# Finding the pressure that gives SrCaTi2O6 (P4/mmm) the wanted volume per atom

The aim here is to find the pressure at which SrCaTi2O6 (P4/mmm) has a volume per atom of 11.98 Å³, within 0.02 Å³. The calculations use SevenNet-0 in SevenNet. We only have calculations at 0, 1.5, 3 and 6 GPa, so those are the settings to choose from.

The search begins at 0 GPa, with a result of 12.02 Å³.

The value so far is too high. Since pressure lowers the volume per atom, the next setting to try is 3 GPa, which gives 11.82 Å³.

Somewhere between 0 GPa and 3 GPa the target is reached. A run at 1.5 GPa, in that range, gives 11.91 Å³.

The search ends without a match. The target of 11.98 Å³ falls between the results for 0 GPa and 1.5 GPa, two neighbouring settings, and neither comes close enough. The nearest is 0 GPa at 12.02 Å³, and a linear estimate puts the target at about 0.5 GPa.

All runs mentioned so far are collected below, in the order they were carried out.

\begin{tabular}{lr}
\hline
pressure (GPa) & volume per atom (Å³) \\
\hline
0 & 12.02 \\
3 & 11.82 \\
1.5 & 11.91 \\
\hline
\end{tabular}